# Matching a wanted minimum direct gap across sheets that contain selenium

Target: a minimum direct gap of 1.42 eV within 0.05 eV, among 12 sheets that contain selenium. Each candidate is calculated in turn with rev-vdW-DF2 in VASP.

Earlier calculations give the mean nearest-neighbour distance of each candidate:

| candidate | form | mean nearest-neighbour distance (Å) |
|---|---|---|
| HgPbSe2 | single layer | 2.727 |
| PbSeO3 | 2 layers | 1.860 |
| ZrSe3 | single layer | 2.567 |
| SnAsSe3 | single layer | 2.504 |
| HfPtSe2S2 | single layer | 2.480 |
| Ga2Se5 | 2 layers | 2.447 |
| W2Te3Se | 2 layers | 2.643 |
| W2MoSe2S4 | single layer | 2.437 |
| HfSn2Se5S | 2 layers | 2.663 |
| WMoTeSe3 | single layer | 2.571 |
| PtSe2 | single layer | 2.523 |
| Hf3Se5S | 2 layers | 2.613 |

Earlier results for sheets that contain selenium show that a larger mean nearest-neighbour distance mostly goes with a smaller minimum direct gap. This guides the choice of candidates.

First candidate: SnAsSe3, 0.74 eV. Since the result falls short, the next pick has a smaller mean nearest-neighbour distance: W2MoSe2S4 at 2.437 Å, yielding 1.72 eV. By a straight line through the last two results, the target lies near a mean nearest-neighbour distance of 2.458 Å. Ga2Se5, at 2.447 Å, comes nearest and gives 1.44 eV. Match found after three runs: this crystal meets 1.42 eV within tolerance.